The search seeks, among 9 crystals of two elements, one with a minimum optical phonon frequency of 79.86 cm⁻¹ to within 8.00 cm⁻¹, calculating each candidate in turn with PBEsol in VASP 6.6.1.

Earlier calculations provide the volume per atom for every candidate, as shown below.

| candidate | structure | volume per atom (Å³) |
|---|---|---|
| NbS | NiAs type | 15.102 |
| FeNi5 | Pmmm | 10.513 |
| TaGa2 | P6/mmm | 15.694 |
| CuI | wurtzite | 26.248 |
| CoCu3 | Pmm2 | 11.113 |
| TiS2 | P4_2/mnm | 18.924 |
| HfH2 | I4/mmm | 8.430 |
| Th2Al | I4/mcm | 27.143 |
| Rh2P | antifluorite | 13.737 |

The choice is guided by earlier results for crystals of two elements, in which the minimum optical phonon frequency is mostly lower where the volume per atom is larger.

Calculation begins with HfH2, whose minimum optical phonon frequency is 1090.09 cm⁻¹.

Too high, so the search turns to a larger volume per atom, choosing Th2Al (27.143 Å³), which gives 72.15 cm⁻¹.

It is thus the crystal sought, found after two runs.